Calculations with PET-OMAD-S in UPET are used to find the share of Cd replaced by Hg at which the lattice parameter a of CdTe (zinc blende) comes to 6.502 Å, allowing a deviation of 0.001 Å. Only the settings 0, 25, 50, 75 and 100 % are accessible to calculation.

Starting at 50 %, one obtains 6.507 Å. Being too high, this value calls for a second run, since the direction of change cannot be inferred from one result. At 25 % the value is 6.502 Å. This result agrees with the target of 6.502 Å within the tolerance, and the search ends after two runs.